The task is to find, among 8 sulfur-doped crystals that contain phosphorus, a crystal with a maximum gap near the Fermi level of 0.83 eV, give or take 0.04 eV. We compute the candidates one by one with r2SCAN in GPAW.

Earlier calculations give the change in volume per atom of each candidate. They are listed below.

| candidate | crystal structure | defect | change in volume (%) |
|---|---|---|---|
| B5As2P3 | Imm2 | S-doped, cell of 30 atoms | 0.0 |
| Al4AsP3 | Pm | S-doped, cell of 32 atoms | -0.1 |
| Al3As2P | I-4m2 | S-doped, cell of 30 atoms | -0.5 |
| CdP2 | I4_122 | S-doped, cell of 24 atoms | 1.3 |
| AlP | zinc blende | S-doped, cell of 54 atoms | -0.3 |
| B6P | R-3m | S-doped, cell of 28 atoms | 0.8 |
| B3AsP2 | Imm2 | S-doped, cell of 30 atoms | -1.1 |
| In5AsP4 | R3m | S-doped, cell of 30 atoms | 1.1 |

Earlier results show a trend for sulfur-doped crystals that contain phosphorus. A larger change in volume per atom usually comes with a smaller maximum gap near the Fermi level. We choose candidates with this in mind.

The first candidate is S-doped Al4AsP3. Its maximum gap near the Fermi level comes out as 2.03 eV. Above target. S-doped CdP2 has a larger change in volume per atom, 1.3 %, and gives 0.85 eV. That matches 0.83 eV. The search ends after two runs.